The search covers 14 crystals that contain aluminium, looking for an effective hole mass of 0.7 mₑ give or take 0.1 mₑ. Each candidate is calculated in turn, with PBE in SIESTA. The structures had been relaxed beforehand with PBEsol. The band gap of every candidate is already known from earlier calculations. The values are these.

| candidate | structure | band gap (eV) |
|---|---|---|
| Sc2AlGa4InO12 | P1 | 2.7 |
| Al2S3 | R-3c | 2.5 |
| YScAl2O6 | R32 | 4.1 |
| AlGaIn2O6 | P-6m2 | 1.9 |
| AlGaIn2S6 | P-6m2 | 0.4 |
| LiLu4AlS8 | F-43m | 1.0 |
| Al8AsP7 | Cm | 0.6 |
| Al2Ga2GeO8 | C2/m | 3.0 |
| Al5InAs5P | Cm | 1.5 |
| Al2Ga3AsP4 | Cm | 1.5 |
| YScAl4N6 | Pm | 1.3 |
| MgAl2Se2S2 | I4_1md | 1.9 |
| ScZn2Al3O8 | R-3m | 3.7 |
| Y2Sc6AlGaN10 | P1 | 0.3 |

In earlier results for crystals that contain aluminium, the effective hole mass was mostly larger where the band gap was larger. This rule, limited to crystals that contain aluminium, informs the selection.

For Al2Ga3AsP4, the first candidate, the effective hole mass is 0.3 mₑ. Since the value is too low, MgAl2Se2S2 is chosen for its larger band gap of 1.9 eV. Its result is 0.5 mₑ. Linear estimate from the last two results: a band gap of about 2.3 eV. The closest remaining candidate is Al2S3, at 2.5 eV. It gives 0.7 mₑ. This is the crystal in question, and the search ends.